## Finding the biaxial strain in the (0001) plane that gives AlInO3 (R-3c) a chosen volume per atom

At which biaxial strain in the (0001) plane does the volume per atom of AlInO3 (R-3c) come to 10.58 Å³, within 0.02 Å³? This is answered with PBE in VASP. The available runs are limited to -1, 0, +1 and +2 %.

Starting at 0 %, the value is 10.28 Å³.

The result so far is too low. Since stretching a crystal usually gives it more volume, the next setting is +2 %. It gives 10.58 Å³. With this, the target is reached. Two runs were needed in total.